The search covers 13 films with (010) faces and seeks a surface energy of 1.91 J/m², within 0.05 J/m². Each step is one MACE-MPA-0+D3(BJ) calculation in MACE. Earlier calculations give the mean nearest-neighbour distance of each candidate:

<table>
<tr><th>candidate</th><th>crystal structure</th><th>film</th><th>mean nearest-neighbour distance (Å)</th></tr>
<tr><td>Y2Si2O7(010)</td><td>P2_1/c</td><td>16.2 Å</td><td>1.745</td></tr>
<tr><td>Ga3SbP2(010)</td><td>Imm2</td><td>6.1 Å</td><td>2.381</td></tr>
<tr><td>CaCl2(010)</td><td>Pnnm</td><td>12.8 Å</td><td>2.692</td></tr>
<tr><td>SiO2(010)</td><td>Pna2_1</td><td>14.1 Å</td><td>1.607</td></tr>
<tr><td>Ag2O3(010)</td><td>Fdd2</td><td>6.4 Å</td><td>2.021</td></tr>
<tr><td>SrCa3O4(010)</td><td>C2/m</td><td>3.4 Å</td><td>2.181</td></tr>
<tr><td>Zn2NCl(010)</td><td>Pna2_1</td><td>3.6 Å</td><td>1.976</td></tr>
<tr><td>YScIn2N4(010)</td><td>C2/m</td><td>8.3 Å</td><td>2.227</td></tr>
<tr><td>Mg5ZnO6(010)</td><td>Cmmm</td><td>19.0 Å</td><td>2.103</td></tr>
<tr><td>Al5GaAs4P2(010)</td><td>Cm</td><td>12.0 Å</td><td>2.374</td></tr>
<tr><td>ScAl3Ga2N6(010)</td><td>C2/m</td><td>4.5 Å</td><td>1.990</td></tr>
<tr><td>Ti2N2O(010)</td><td>Cmc2_1</td><td>9.0 Å</td><td>1.838</td></tr>
<tr><td>SiGeN2O(010)</td><td>Cc</td><td>11.2 Å</td><td>1.689</td></tr>
</table>

In earlier results for films with (010) faces, mean nearest-neighbour distances and surface energies mostly move in opposite directions. A larger mean nearest-neighbour distance thus suggests a lower surface energy.

Ti2N2O(010) is calculated first and gives 1.48 J/m². The value falls short of the target, so the choice moves to a smaller mean nearest-neighbour distance. SiO2(010) (1.607 Å) gives 2.03 J/m². A linear estimate puts the target at a mean nearest-neighbour distance of about 1.657 Å. SiGeN2O(010), at 1.689 Å, is the nearest remaining candidate and gives 1.94 J/m². This is the crystal sought, and the search stops here after three runs.